# Finding the pressure at which AlIn2Cu3O6 (C2/m) reaches a target minimum direct gap

The question is at which pressure the minimum direct gap of AlIn2Cu3O6 (C2/m) reaches 1.346 eV, within 0.020 eV. This can be answered with calculations using AM05 in SIESTA 5.4.2. The set of settings is fixed at 0, 3, 6 and 12 GPa, and runs outside that set are not possible.

Starting at 3 GPa, the calculation gives 1.256 eV. That is too low, and from one run alone it is not clear which way to go, so a second run is made at 12 GPa. It gives 1.474 eV. Fitting a straight line to the last two runs gives roughly 6.7 GPa. Taking the nearest available setting, 6 GPa, the result is 1.335 eV. That is within tolerance of the target, so the search stops here.

To keep track, this table collects each run mentioned above in chronological order.

```
pressure (GPa),minimum direct gap (eV)
3,1.256
12,1.474
6,1.335
```